### Selection of a crystal by effective hole mass from crystals of space group P-4m2

Which of 11 crystals of space group P-4m2 has an effective hole mass of 0.21 mₑ, within 0.05 mₑ? We calculated the effective hole mass with PBEsol in Quantum ESPRESSO, one candidate at a time.

The following table gives the minimum direct gap of the candidates, taken from earlier calculations.

| candidate | minimum direct gap (eV) |
|---|---|
| YGaN2 | 1.75 |
| YAlN2 | 2.17 |
| Al6AsP5 | 1.36 |
| ScGa5N6 | 1.93 |
| ZnCd2HgS4 | 0.63 |
| ScInN2 | 1.93 |
| NaHfCuN2 | 0.82 |
| YInN2 | 1.45 |
| Al3InP4 | 1.46 |
| Al2CS | 1.30 |
| ScAlN2 | 2.86 |

For crystals of space group P-4m2, earlier results indicate that the effective hole mass is mostly larger where the minimum direct gap is larger. The search made use of this relation.

The calculation for YGaN2, taken first, gives 1.37 mₑ. The value lies above the target. The next candidate, ZnCd2HgS4, has a smaller minimum direct gap of 0.63 eV and gives 0.22 mₑ. The result lies within the tolerance, and this crystal is therefore the one sought.